Calculations with SevenNet-l3i5 in SevenNet are used to find the biaxial strain in the (0001) plane at which the volume per atom of Si3Ge3N8 (P-6) comes to 11.684 Å³, within 0.040 Å³. Calculations can be run only at the settings -2, -1, 0, +1 and +2 %, so the answer has to be taken from among these values.

At 0 %, the first run yields 11.608 Å³.

Here the value is too low, and stretching a crystal usually gives it more volume. This points to +1 % as the next setting, which yields 11.793 Å³.

Neither of the adjacent settings 0 % and +1 % gives a result within the tolerance, although the target of 11.684 Å³ lies between them. The nearer one is 0 %, with 11.608 Å³. If the result varied linearly between them, the target would be reached at about +0.4 %.